We had 14 crystals that contain germanium and wanted one with a mean nearest-neighbour distance of 1.8503 Å, give or take 0.0300 Å. Each candidate took its own r2SCAN calculation in VASP 6.6.1, one after the other. This was the mean atomic mass we already knew for each candidate:

```
candidate,mean atomic mass (u)
Ti3Ge (Pm-3n),54.06
TiPtSiGe (Pmc2_1),85.92
HfSi3Ge2C2 (Cmm2),54.00
Zn4GeO5 (R3m),41.41
CoGe (C2/m),65.78
ZnAg2GeTe4 (I-4),108.02
Pt2Ge3 (Pnma),121.61
Ta2SiGe3 (C2),101.31
Ni4SiGe3 (Pmn2_1),60.09
Mg2GeO4 (spinel),26.46
Ba2GeO4 (I4/mmm),58.76
ZrPt3Si2Ge2 (Pm),109.74
Sr2AlGaGe2 (Pmm2),69.53
Sc3Ge2BiTe8 (Pm),107.85
```

The choice was guided by earlier results for crystals that contain germanium, where those with a higher mean atomic mass mostly also had a larger mean nearest-neighbour distance. Our first calculation was for Sc3Ge2BiTe8 and gave a mean nearest-neighbour distance of 2.8507 Å. Since the result was above the target, we moved to a lower mean atomic mass and took Mg2GeO4 (26.46 u), which gave 1.8640 Å. That matched 1.8503 Å, which made this the crystal we had been after.